## Band gap across crystals that contain bromine

Goal: find, among 10 crystals that contain bromine, a crystal whose band gap is 0.69 eV within 0.07 eV. Calculations use rev-vdW-DF2 in VASP 6.6.1, one candidate at a time. The table below collects the mean nearest-neighbour distance of each candidate, known from previous calculations.

\begin{tabular}{lrr}
\hline
candidate & structure & mean nearest-neighbour distance (Å) \\
\hline
KInBrCl & Amm2 & 3.0678 \\
TeBr2 & rutile & 2.8095 \\
CrFeBr4 & Cm & 2.5717 \\
FeNiBr4 & C2/m & 2.5562 \\
PbIBr & P3m1 & 3.1265 \\
Cr2AsIBr2 & Pmm2 & 2.5342 \\
LiSn2SbBr8 & P4mm & 2.7241 \\
GaTlBr2Cl2 & C2/m & 2.5984 \\
WPBr & P-6m2 & 2.5588 \\
KGaBr2Cl2 & C2/m & 2.5849 \\
\hline
\end{tabular}

Guiding the choice: in earlier results for crystals that contain bromine, those with a larger mean nearest-neighbour distance mostly had a larger band gap.

First candidate: Cr2AsIBr2, with a band gap of 0.00 eV.

Below target, so the next pick is LiSn2SbBr8, whose mean nearest-neighbour distance, 2.7241 Å, is larger. Result: 0.00 eV.

The result lies below the target, so the search moves to a larger mean nearest-neighbour distance. TeBr2, at 2.8095 Å, gives 0.64 eV.

Found it. This crystal meets the tolerance after three runs.